I had 12 crystals that contain silver and wanted one with an electronic permittivity of 5.916, give or take 0.100. Using PBE in VASP 6.6.1, I calculated the electronic permittivity for one candidate after another.

For each candidate, the band gap is known from earlier calculations. Here are the values.

| candidate | band gap (eV) |
|---|---|
| AgI (rock salt) | 0.72 |
| Al2CuAgO4 (P-6m2) | 1.03 |
| Cs2AgAsCl6 (Fm-3m) | 1.29 |
| LiAgCl2 (P3m1) | 2.38 |
| AgCl (CsCl type) | 0.58 |
| NaAg3I4 (P-43m) | 1.81 |
| Cs2GaAgCl6 (P-3m1) | 2.36 |
| AgBr (rock salt) | 0.69 |
| AlGaAg2O4 (P-3m1) | 0.99 |
| Li2AgF3 (P6_3/mcm) | 1.72 |
| LiAgF2 (Pmn2_1) | 1.24 |
| AgNO3 (R-3c) | 1.68 |

In earlier results for crystals that contain silver, a larger band gap is mostly paired with a lower electronic permittivity. I used that pattern to decide which candidate to try. The first candidate is AgI, and its electronic permittivity comes out as 7.383. The result is above the target, so I picked Cs2AgAsCl6, whose band gap is larger at 1.29 eV. It gives 4.707. Drawing a straight line through the last two results, I expect the target near a band gap of 1.03 eV. The closest candidate left is Al2CuAgO4, at 1.03 eV, which gives 5.672. A straight line through the last two results puts the target at a band gap of about 0.96 eV. Of the remaining candidates, AlGaAg2O4 comes nearest (0.99 eV), and it gives 5.944. That value is what I was looking for, so the search ends with this crystal.